Using Quantum ESPRESSO at the PBEsol level, we search for the thickness of a hydrogen-capped film with (010) faces at which Si7Sn (Cmm2) attains an ionisation energy of 4.73 eV, to within 0.02 eV. Runs are available exclusively at 4.8, 9.5, 14.3 and 19 Å, and no intermediate settings were examined.

The first calculation, at 9.5 Å, gives 4.43 eV. With the result too low and only one point available, the trend cannot be inferred, so we also calculate at 14.3 Å, obtaining 4.31 eV.

Since the last step led away from the target, the search moves to the other side, at 4.8 Å, where the value is 4.73 eV. As this matches 4.73 eV within the tolerance, the procedure is complete after three runs.